At which share of F replaced by Br does the Young's modulus of RbF (rock salt) reach 21.89 GPa? A deviation of 1.00 GPa is allowed. The runs use PBEsol in Quantum ESPRESSO 7.5. The settings at which a calculation may be performed are restricted to 0, 25, 50, 75 and 100 %.

The first result is 37.16 GPa. It comes from the run at 0 %.

The first run used a setting at one end of the range. Its result was too high. Only settings on one side remain. The next run uses 50 %. It gives 22.45 GPa. This is within the tolerance. The search ends here.